**Which biaxial strain in the (001) plane sets the in-plane stress of Ba2TiSnO6 (P4/mmm) to a given value**

The aim is the biaxial strain in the (001) plane at which Ba2TiSnO6 (P4/mmm) has an in-plane stress of −1.3 GPa (tolerance 0.3 GPa). Runs were done with PET-OMat-S in UPET. There are no runs outside -1, -0.5, +0.5 and +1 %, so intermediate settings cannot be checked.

A first run at −1 % yields −3.0 GPa. Current result: too low. More stretching needs more tensile stress, so the correction points one way, and +0.5 % is the next run. It gives 1.4 GPa. From a linear estimate the target lies at about −0.42 %, so next is −0.5 %, the closest available. It gives −1.4 GPa. This meets the target within the tolerance. Total: three runs.